Below, the strain along [0001] under uniaxial stress is varied for Na3LiS4 (P-6m2) until its minimum direct gap lies within 0.010 eV of 2.872 eV. The calculations were done in VASP 6.6.1 with G0W0@PBE. The structures used here are not relaxed with the same method. They were relaxed earlier with PBEsol. Keep in mind that runs exist for -3, -2, -1 and 0 % only.

At −2 %, the first run gives 2.898 eV. The result is above the target. A single run does not tell us the direction, so a second one follows at 0 %, giving 2.794 eV.

With the target somewhere between the results at −2 % and 0 %, the next run goes to −1 % and gives 2.847 eV. The search ends without a match. Between −2 % and −1 % the result crosses 2.872 eV, yet both miss the tolerance. −1 % comes closest, giving 2.847 eV. By linear interpolation, the target would be reached near −1.5 %.